Among 10 crystals that contain strontium, one with a band gap of 3.36 eV (tolerance 0.10 eV) is wanted. Candidates are calculated singly with PBEsol in GPAW.

Known values of formation energy from earlier calculations are collected here for all candidates.

```json
[
  {"candidate": "Sr2ZrPbO6", "structure": "Amm2", "formation energy (eV/atom)": -2.524},
  {"candidate": "SrAl2", "structure": "P6/mmm", "formation energy (eV/atom)": -0.199},
  {"candidate": "SrFePt", "structure": "Imma", "formation energy (eV/atom)": -0.237},
  {"candidate": "SrH2", "structure": "fluorite", "formation energy (eV/atom)": -0.549},
  {"candidate": "SrCdBiF", "structure": "P4/nmm", "formation energy (eV/atom)": -1.693},
  {"candidate": "SrPbO3", "structure": "cubic perovskite", "formation energy (eV/atom)": -1.683},
  {"candidate": "Sr3ZrSn2O9", "structure": "Cmmm", "formation energy (eV/atom)": -2.655},
  {"candidate": "SrRuO3", "structure": "cubic perovskite", "formation energy (eV/atom)": -1.845},
  {"candidate": "Sr2ZrHfO6", "structure": "P4mm", "formation energy (eV/atom)": -3.359},
  {"candidate": "SrHgBr3", "structure": "R3c", "formation energy (eV/atom)": -1.423}
]
```

Earlier results for crystals that contain strontium show that those with a higher formation energy mostly have a smaller band gap. This guides the choice of the next candidate.

1. For SrPbO3, the first candidate, the calculated band gap is 0.00 eV.
2. The value falls short. Sr2ZrHfO6, with a lower formation energy of -3.359 eV/atom, is tried next and gives 3.42 eV.

This crystal matches the target of 3.36 eV, and the search ends after two runs.